Among 10 crystals of space group P2_1/m, a crystal with a mean nearest-neighbour distance within 0.04 Å of 1.76 Å is sought. Each candidate is calculated in turn with PBEsol, using GPAW.

Each candidate's mean atomic mass is known beforehand and is given here.

```json
[
  {"candidate": "TiIrSi2", "mean atomic mass (u)": 74.1},
  {"candidate": "NaHS", "mean atomic mass (u)": 18.7},
  {"candidate": "Rb2Li2SeS", "mean atomic mass (u)": 49.3},
  {"candidate": "Ni2SiGe", "mean atomic mass (u)": 54.5},
  {"candidate": "HfSi2N4", "mean atomic mass (u)": 41.5},
  {"candidate": "FeCo2Pd", "mean atomic mass (u)": 70.0},
  {"candidate": "Al6Te7", "mean atomic mass (u)": 81.2},
  {"candidate": "ZrPb2", "mean atomic mass (u)": 168.5},
  {"candidate": "CoNiB2", "mean atomic mass (u)": 34.8},
  {"candidate": "TiPdSi2", "mean atomic mass (u)": 52.6}
]
```

Among crystals of space group P2_1/m, a higher mean atomic mass has mostly gone with a larger mean nearest-neighbour distance in earlier results, and the search uses this as a guide.

For the first candidate, TiPdSi2, the mean nearest-neighbour distance comes out as 2.42 Å. This lies above the target. With its lower mean atomic mass of 18.7 u, NaHS is calculated next and gives 1.77 Å. The crystal matches the target value 1.76 Å within the tolerance, which ends the search.